## Tuning the basal-plane product of resistivity and mean free path of ZrH2 (I4/mmm) by strain along [001] under uniaxial stress

ZrH2 (I4/mmm): vary strain along [001] under uniaxial stress until the basal-plane product of resistivity and mean free path is 20.325 ×10⁻¹⁶ Ω m² (tolerance 0.008 ×10⁻¹⁶ Ω m²). Calculated with PBEsol using the unnamed plane-wave code. Runs are available only at -3.6, -2.4, -1.2 and 0 %.

Run 1, at 0 %: 20.307 ×10⁻¹⁶ Ω m². Result of the first run is below the target. That run already sat at the limit of the range, so the search can only move one way. -2.4 % gives 20.365 ×10⁻¹⁶ Ω m². A line through the last two results gives about -0.7 %. Nearest setting is -1.2 %, result 20.327 ×10⁻¹⁶ Ω m². The result is close enough to 20.325 ×10⁻¹⁶ Ω m². Search ends.

Run list, in order of execution:

```
strain (%)  basal-plane product of resistivity and mean free path (×10⁻¹⁶ Ω m²)
0                                                                        20.307
-2.4                                                                     20.365
-1.2                                                                     20.327
```